We want the pressure at which the mean nearest-neighbour distance of Ga (Cmce) comes to 2.520 Å, give or take 0.007 Å. Calculations with PBE in VASP 6.6.1 should tell us. We can run the calculations at 0, 2, 4 and 8 GPa and at no other settings.

At 4 GPa, the first result is 2.474 Å. So far the result is too low. We know that pressure usually brings the atoms closer together, so that points to 0 GPa as the next setting. It gives 2.535 Å.

With the target somewhere between 0 GPa and 4 GPa, we pick 2 GPa from that range. It comes out at 2.501 Å. This one does not converge on a setting. The target, 2.520 Å, lies between what 0 GPa and 2 GPa give, and both are outside the tolerance. 0 GPa comes closest with 2.535 Å. Linear interpolation suggests about 0.9 GPa would hit it.